This section searches 11 crystals that contain oxygen for one with a minimum direct gap of 6.60 eV, within 0.10 eV, calculating one candidate at a time with r2SCAN0 in the unnamed plane-wave code. With r2SCAN, the crystal structures had been relaxed prior to the calculations reported here. The following table lists the known mean atomic mass of every candidate.

| candidate | structure | mean atomic mass (u) |
|---|---|---|
| MgZn4O5 | C2/m | 36.6 |
| In2Ge2O7 | C2/m | 44.3 |
| ScNbO4 | P2/c | 33.6 |
| GaInCdO4 | R3m | 51.6 |
| Zr3TiO8 | Pmm2 | 37.5 |
| NaLaSn2O6 | Fm-3m | 49.5 |
| AlInCdO4 | R3m | 45.5 |
| ScInCdO4 | R3m | 48.0 |
| LiNbO3 | R-3 | 29.6 |
| MgBi2O6 | P4_2/mnm | 59.8 |
| Y2HfTiO7 | Cm | 46.9 |

Among crystals that contain oxygen, a higher mean atomic mass has mostly gone with a smaller minimum direct gap in earlier results, and the search uses this as a guide. The search begins with ScInCdO4, which gives 3.71 eV. Too low. Moving to a lower mean atomic mass, the next choice is LiNbO3 (29.6 u), which yields 6.59 eV. LiNbO3 meets the target with 6.59 eV, after two runs.